### Search over biaxial strain in the (0001) plane for a target volume per atom in VMoN2 (P-6m2)

Sought here is the biaxial strain in the (0001) plane that gives VMoN2 (P-6m2) a volume per atom of 9.12 Å³ within 0.01 Å³. The values come from PBEsol in SIESTA. At settings other than -1.5, -1, -0.5 and 0 %, no runs can be done.

At 0 %, the first run gives 9.19 Å³.

Next is -0.5 %, chosen because stretching a crystal usually gives it more volume and the value so far is too high. It gives 9.12 Å³.

The target of 9.12 Å³ is met within the tolerance, and the search is complete after two runs.